### Finding the biaxial strain in the (001) plane that gives Al4CoNiRu2 (Cmmm) a chosen mean nearest-neighbour distance

I want to find the biaxial strain in the (001) plane at which Al4CoNiRu2 (Cmmm) has a mean nearest-neighbour distance of 2.506 Å, within 0.001 Å. For this I use PBEsol in CP2K. My calculations are limited to the following settings: -3, -2, -1 and 0 %.

Starting at 0 %, I find 2.514 Å. The value so far is too high. Since stretching a crystal usually moves its atoms apart, I move to -2 %, which gives 2.499 Å. If the value changed linearly, the target would be reached at about -1.1 %. The closest available setting is -1 %. It gives 2.506 Å. That meets the target 2.506 Å within the tolerance, and I stop.